### A survey of crystals of space group I4/mmm that contain carbon for a chosen Young's modulus

To find which of 10 crystals of space group I4/mmm that contain carbon reaches a Young's modulus of 445.2 GPa within 10.0 GPa, the candidates are calculated one after another with UPET at the PET-OMat-S level. The mean nearest-neighbour distance of each candidate is known from earlier calculations and is listed in the following table.

```
candidate	mean nearest-neighbour distance (Å)
Nb2VCN2	2.114
Nb5W3C8	2.216
Ti2Nb2C3N	2.182
HfTa2C3	2.243
Ti4CN3	2.120
Ta2WC3	2.201
Ta2NbC3	2.229
Li2YB2C	1.940
YGa2Ni2C	2.198
ScFe5Sn2C2	2.128
```

The choice of candidates was guided by earlier results for crystals of space group I4/mmm that contain carbon, in which a larger mean nearest-neighbour distance is mostly accompanied by a higher Young's modulus.

The search starts with Ti2Nb2C3N, for which the calculation gives 427.0 GPa. As the result falls short of the target, the search turns to a crystal with a larger mean nearest-neighbour distance, namely Ta2WC3 (2.201 Å), and obtains 455.0 GPa. The crystal thus satisfies the requirement, and the search concluded after two runs.